The aim is to locate the biaxial strain in the (001) plane for which the minimum direct gap of SiPbO3 (cubic perovskite) comes to 2.36 eV within 0.04 eV, using PBEsol in VASP. The calculations can only be done at -4.5, -3, -1.5 and 0 %, not at values in between.

Starting at 0 %, the calculation yields 3.10 eV. The first run used the setting at the very end of the range, and its result was too high, so the search continued with the settings on the only side left, beginning with -1.5 %. It gave 2.87 eV. Following a linear estimate based on the last two runs, the target lies near -4.8 %. The nearest available choice, -4.5 %, gives 2.35 eV. This is close enough to the target of 2.36 eV, and the search ends after three runs.